At what biaxial strain in the (0001) plane does the volume per atom of TiAlGeN (P-6m2) reach 16.13 Å³, within 0.04 Å³? Calculations with rev-vdW-DF2 in CP2K 2026.2 answer this. No setting other than -3, -2, -1 and 0 % is open for a run.

Starting at -3 % gives a value of 15.94 Å³. The value so far is too low. It is known that stretching a crystal usually gives it more volume. The next setting is therefore -2 %. It gives 16.15 Å³. This is within the tolerance of the target. The search ends.